Finding the strain along [010] under uniaxial stress that gives ZnSiN2 (Pna2_1) a chosen mean nearest-neighbour distance

At what strain along [010] under uniaxial stress does the mean nearest-neighbour distance of ZnSiN2 (Pna2_1) reach 1.8251 Å, within 0.0008 Å? Calculations with PET-OMAD-S in UPET answer this. The available settings are -1.5, 0, +1.5 and +3 %. No others can be computed.

We start at 0 % and get 1.8150 Å. The result is too low, and stretching a crystal usually moves its atoms apart. So +1.5 % is the next setting. It yields 1.8211 Å.

A straight line through the last two runs reaches the target near +2.5 %. The nearest available setting is +3 %, which gives 1.8249 Å. Close enough to the target of 1.8251 Å. The search ends after three runs.